This search seeks the strain along [001] under uniaxial stress for which YN (rock salt) has a density of 5.94 g/cm³, with a tolerance of 0.01 g/cm³. Each run is a PBEsol calculation performed in CP2K. Calculations are available only at the following settings: -1, 0, +1 and +2 %.

The first run, at 0 %, gives 5.90 g/cm³. So far the value is too low. It is known that stretching a crystal usually lowers its density. The search therefore moves to -1 %, and the result is 5.93 g/cm³. With 5.93 g/cm³ at -1 %, the target of 5.94 g/cm³ is met. The search required two runs.